# FeAs2 (Pnnm): maximum zone-centre phonon frequency without LO shift against strain along [100] under uniaxial stress

We look for the strain along [100] under uniaxial stress at which FeAs2 (Pnnm) has a maximum zone-centre phonon frequency without LO shift of 358.75 cm⁻¹. A deviation of up to 2.00 cm⁻¹ is accepted. Each run is a PBEsol calculation with VASP 6.6.1. Only the settings -3, -1.5, 0, +1.5 and +3 % are available for runs.

Starting point: 0 %. This gives 342.03 cm⁻¹. This is too low. One run does not show which way to go, so we try +3 % next. It gives 324.99 cm⁻¹. From a linear estimate, the target lies at about -2.9 %. We pick -3 %, the nearest available setting, and get 357.38 cm⁻¹. This matches 358.75 cm⁻¹ within the tolerance. No further runs are needed.